At which strain along [001] under uniaxial stress does the minimum direct gap of Zn2GaAgO4 (P2/m) reach 0.98 eV, within 0.01 eV? Calculations with PBEsol in Quantum ESPRESSO 7.5 are used to answer this question. Calculations are available only at the following settings: -1.2, 0, +1.2 and +2.4 %.

A first calculation at +1.2 % yields 0.90 eV. Too low, then, though one run cannot tell which way to adjust. A second run at 0 % produces 0.94 eV. On a linear estimate from the last two runs, the target lies near −1.2 %. The nearest setting on offer is −1.2 %, with a result of 0.98 eV. This meets the target within the tolerance, and three runs were needed in all.